BaCaHf2O6 (Pmm2): reaching a target mean nearest-neighbour distance by varying the pressure

The mean nearest-neighbour distance of BaCaHf2O6 (Pmm2) depends on the pressure. We look for the pressure that gives 2.1311 Å, within 0.0009 Å. For this we run PBEsol calculations in Quantum ESPRESSO. Settings in between cannot be run. The allowed settings are 0, 2, 4 and 6 GPa.

We begin with 4 GPa. This gives 2.1372 Å. So far the result is too high. Since pressure usually brings the atoms closer together, we move to 6 GPa. The result is 2.1315 Å. The tolerance is met. The search took two runs in total.